This entry searches 17 films that contain thallium for an ionisation energy of 5.264 eV within 0.070 eV. Each candidate is calculated in turn with PBE in GPAW. Known band gap of the candidates, from earlier calculations:

```
candidate         crystal structure                     film  band gap (eV)
TaTlS3(010)                    Pnma                    7.1 Å           2.05
TlBi(110)               zinc blende                    5.0 Å           0.41
GaTlTeSe(100)                P4/mbm                   12.7 Å           0.66
Cs2TlFeF6(110)                Fm-3m                    6.6 Å           1.57
Cs2RbTlI4(11-20)                  –  11 Å, Tl at the surface           3.48
TlAgTe(010)                    Pnma                    4.9 Å           0.53
CsTlBrCl(110)                  P4mm                   10.3 Å           3.15
TlBiSeS(100)                   C2/m                   22.6 Å           0.63
Tl3ICl2(11-20)                P-6m2                    4.6 Å           2.82
KTlI2(110)                   P4/mmm                   15.3 Å           2.45
CsTl2Cl3(001)                     –  11 Å, Tl at the surface           3.35
CsTlI2(110)                       –  11 Å, Tl at the surface           2.75
CsTl2I3(110)                      –  10 Å, Tl at the surface           1.77
TlAgSe(010)                    Pnma                    9.4 Å           1.26
InTlP2(11-20)                   R3m                   10.7 Å           0.54
CsTlICl(110)                   P4mm                   10.6 Å           2.89
TlSbTe2(11-20)                 R-3m                    9.0 Å           0.89
```

In earlier results for films that contain thallium, those whose band gap is larger mostly have a higher ionisation energy. The selection follows this rule, restricted to films that contain thallium.

Starting with CsTlICl(110), the calculated ionisation energy is 5.018 eV. This is too low, so a crystal with a larger band gap is next: CsTl2Cl3(001), with 3.35 eV. It gives 6.183 eV. Linear estimate: a band gap of about 2.99 eV. The nearest remaining candidate, CsTlBrCl(110) (3.15 eV), gives 5.200 eV. With this result the crystal meets the target of 5.264 eV, after three runs in all.